This entry tracks a search for the biaxial strain in the (001) plane that brings the density of ZnHgSeS (Pmm2) to 6.37 g/cm³, within 0.02 g/cm³, using Stillinger-Weber calculations in LAMMPS. Calculations are available only at the following settings: -3, -1.5, 0, +1.5 and +3 %.

The first run, at −3 %, gives 6.71 g/cm³. The value so far is too high. Since stretching a crystal usually lowers its density, the next setting to try is 0 %, which gives 6.54 g/cm³. A straight line through the last two runs reaches the target at about +3.0 %. The nearest available setting is +3 %, which gives 6.38 g/cm³. This is within the tolerance of the target, so the search stops here after three runs.